The band gap of Ta3NbO10 (Amm2) depends on the biaxial strain in the (001) plane. We look for the setting that gives 2.70 eV, within 0.02 eV. Each run uses PBE in SIESTA 5.4.2. All structures are first relaxed with PBEsol. Only then do we compute the values. Our data set gives results at -1.6, -0.8, 0, +0.8 and +1.6 % only.

We start at 0 %. The result is 2.62 eV. The value is too low. One run does not show which way to go, so we try −0.8 %. It gives 2.70 eV. This is close enough. We end the search here.